An elastic constant C12 of 56 GPa, within 1 GPa, is targeted for SiGe (wurtzite) by varying the biaxial strain in the (0001) plane. All runs were made in Quantum ESPRESSO 7.5 with PBEsol. Apart from -2.4, -1.6, -0.8 and 0 %, no settings are accessible to the runs.

The first run, at 0 %, gives 45 GPa.

The first run was made at an extreme of the available settings, and its result was too low. Only settings on one side therefore remain, so -1.6 % was tried next. This gave 56 GPa. The result is close enough to the target of 56 GPa, and two runs were needed in total.